**Adjusting biaxial strain in the (0001) plane to reach a chosen density in Ti6Si2B (P-62m)**

This search varies the biaxial strain in the (0001) plane for Ti6Si2B (P-62m). The target density is 4.489 g/cm³, within 0.006 g/cm³. Each run is a calculation with PBEsol in VASP. Calculations can be done at -0.8, 0, +0.8 and +1.6 % and at no other setting.

Start at 0 %. The run gives 4.576 g/cm³. The value is too high. We know that stretching a crystal usually lowers its density. So we move to +1.6 %. The result is 4.491 g/cm³. The setting +1.6 % gives 4.491 g/cm³, which meets the target. The search used two runs.